Among 11 crystals that contain aluminium, the aim is to find a crystal with a Debye temperature of 303.5 K, within 10.0 K. The calculations use PET-OMat-S in UPET 0.3.1 and treat one candidate at a time.

Earlier calculations provide the mean nearest-neighbour distance for every candidate, as listed in the table.

```
candidate    structure  mean nearest-neighbour distance (Å)
Nb2AlN        P6_3/mmc                               2.3684
Al2CoNi           Pmma                               2.4754
Al4NiCu3          Pmmm                               2.5297
Al2SbAs         Pmn2_1                               2.5321
HfTi3Al2C2        P3m1                               2.3321
Al5As4P           Imm2                               2.4438
Sc2AlGa2N5         R3m                               2.1496
Ta2AlCu         P4/mmm                               2.7778
AlCo4Si3Ge4      I-42m                               2.3686
Al6CuPt3Rh2       Cmmm                               2.6378
GaAlN2            R-3m                               2.0693
```

Since earlier results for crystals that contain aluminium show that those with a larger mean nearest-neighbour distance mostly have a lower Debye temperature, the mean nearest-neighbour distance of each candidate offered a guide to where its Debye temperature would lie.

For the first candidate, Al6CuPt3Rh2, the calculated Debye temperature is 328.3 K.

This is above the target, and Ta2AlCu is chosen next for its larger mean nearest-neighbour distance of 2.7778 Å. It yields 299.6 K.

This matches the target of 303.5 K, so the search stops with this crystal.